The strain along [001] under uniaxial stress that gives Co (fcc) a chosen density

For Co (fcc), the density depends on strain along [001] under uniaxial stress. The aim is a value of 8.985 g/cm³, within 0.004 g/cm³. The calculations are done with PET-OMat-S in UPET. The settings at which a calculation may be performed are restricted to -3, -2, -1 and 0 %.

The first result is 9.050 g/cm³. It comes from the run at -2 %. So far the result was too high. It is known that stretching a crystal usually lowers its density. That pointed to 0 % as the next setting. The run gave 8.987 g/cm³. The value is close enough to the target. No further runs are needed.